## Adjustment of strain along [0001] under uniaxial stress to meet a density specification for Co3IrSi4 (R3)

Target: a density of 8.87 g/cm³ for Co3IrSi4 (R3), within 0.01 g/cm³. The setting varied is strain along [0001] under uniaxial stress, and the density is calculated with r2SCAN using the unnamed plane-wave code. Only the following settings can be checked: -1, 0, +1 and +2 %.

Run 1 was made at 0 % and gave 8.84 g/cm³. At this stage the value is too low. Given that stretching a crystal usually lowers its density, -1 % is the setting to try. It returns 8.87 g/cm³. The result meets the target (8.87 g/cm³) within tolerance. Search complete.